Search over pressure for the density of NiCuPdSn (F-43m)

At which pressure does the density of NiCuPdSn (F-43m) reach 10.472 g/cm³, within 0.020 g/cm³? Calculations with PBEsol in VASP answer this. The data set covers 0, 2.5, 5 and 7.5 GPa and no other settings.

At 0 GPa, the first run gives 10.179 g/cm³. The last value was too low. It is known that pressure raises the density. The next run therefore uses 5 GPa, and the result is 10.471 g/cm³. That is within the tolerance. In total the search took two runs.